I have 14 crystals of space group P3m1 that contain nitrogen to choose from and want one with a shear modulus of 34.64 GPa, within 6.00 GPa. The shear modulus is calculated with PET-OMat-S in UPET 0.3.1, candidate by candidate. From earlier calculations I already know the volume per atom of each candidate:

| candidate | volume per atom (Å³) |
|---|---|
| EuSiN2 | 14.18 |
| TaVCN | 10.12 |
| Zr2NbMo3N6 | 11.01 |
| Hf2NbCN2 | 11.71 |
| NbCrN2 | 12.04 |
| Al4In4AsN7 | 14.60 |
| InBSbN | 17.81 |
| AlGa4B3As4N4 | 14.13 |
| ZrNb3C2N2 | 11.45 |
| HfTaNb4N6 | 11.15 |
| Ga3AsPN | 18.62 |
| CdGeN2 | 14.03 |
| Nb4CN3 | 11.34 |
| CrWMo2N4 | 9.68 |

Within crystals of space group P3m1 that contain nitrogen, the earlier data show that a larger volume per atom usually means a lower shear modulus. This guides which crystal I look at next. I start with ZrNb3C2N2, whose shear modulus comes out as 133.73 GPa. The result lies above the target. Next I take InBSbN, with a larger volume per atom of 17.81 Å³, and obtain 40.30 GPa. So this is the crystal the search was after, and I stop here.